Which value of the share of Te replaced by Se brings ZnBe2CdTe4 (Cm) to the wanted lattice parameter c

To see where the lattice parameter c of ZnBe2CdTe4 (Cm) comes to 7.1807 Å within 0.0300 Å, I varied the share of Te replaced by Se and calculated each case with PBEsol in the unnamed plane-wave code. Any run I do has to be at one of 0, 25, 50, 75 and 100 %, as no other settings are possible.

I began with 0 %, which gave 7.3315 Å. The value from my first run was too high, and that run had used the last setting available in that direction. That left one side only, so I tried 50 % and got 7.0162 Å. The last two runs, joined by a straight line, point to about 24 %. I went with 25 %, the closest I could do, which gave 7.2007 Å. Close enough to the target, so I stopped here.